Using UPET with PET-OMat-S, we change the biaxial strain in the (001) plane for TaCd3 (Cu3Au type) until its strain normal to the plane lies within 0.100 % of 1.230 %. You can run the calculation at -1, -0.5, +0.5 and +1 %, but at no other setting.

Starting point: -0.5 %, giving 0.594 %.
So far the result is too low, and a crystal that is stretched in a plane usually gets thinner across it. The search therefore moves to -1 % and obtains 1.165 %.
That meets the target 1.230 % within the tolerance. Search complete after two runs.